Target: a change in volume per atom of -1.4 %, within 0.1 %, among 11 point defects in crystals that contain zirconium. Each candidate is calculated in turn with PBE+D3(BJ) in the unnamed code. Known values of the distance to the site's neighbours, from earlier calculations, are as follows.

| candidate | crystal structure | defect | mean distance to neighbours (Å) |
|---|---|---|---|
| ZrTi2SnTe8 | P2/m | In-doped, cell of 48 atoms | 2.9623 |
| ZrHf2Se6 | C2/m | Bi-doped, cell of 54 atoms | 3.0329 |
| Zr2TeSe2S | P3m1 | I-doped, cell of 48 atoms | 2.9569 |
| ZrPtSe2S2 | P-3m1 | P-doped, cell of 48 atoms | 2.5555 |
| Zr2TeS3 | P3m1 | 16.7% P, +3% biaxial strain in the (0001) plane | 2.5693 |
| ZrTi2Se5S | P3m1 | 20% Bi | 3.0265 |
| ZrVS4 | P-6m2 | Cl-doped, +1% biaxial strain in the (0001) plane, cell of 24 atoms | 2.6370 |
| ZrPCl | P3m1 | Se-doped, +2.4% biaxial strain in the (0001) plane, cell of 27 atoms | 2.7293 |
| ZrSnSe2S2 | P2/m | P-doped, cell of 24 atoms | 2.6111 |
| ZrHfS4 | P2/m | Cl-doped, +2% biaxial strain in the (100) plane, cell of 24 atoms | 2.7266 |
| ZrSnSe4 | P-3m1 | 11.1% In | 2.7795 |

Guided by earlier results for point defects in crystals that contain zirconium, where a larger distance to the site's neighbours mostly came with a larger change in volume per atom, the search picks candidates accordingly.

1. A first calculation for Zr2TeS3 with 16.7% P returns -4.1 %.
2. Next, ZrSnSe4 with 11.1% In, picked for its larger distance to the site's neighbours of 2.7795 Å because the last value was too low. It returns -0.1 %.
3. On a linear estimate, the target corresponds to a distance to the site's neighbours of about 2.7112 Å. Running Cl-doped ZrHfS4, the closest remaining candidate at 2.7266 Å, gives 0.5 %.
4. Against expectation, Cl-doped ZrHfS4 lands further from the target. Distance to the site's neighbours alone does not decide the outcome, and the search goes on. With the result too high, the search moves to P-doped ZrSnSe2S2, whose distance to the site's neighbours is 2.6111 Å, a smaller value. It yields -1.5 %.

Target of -1.4 % met. This crystal is the one the search was after.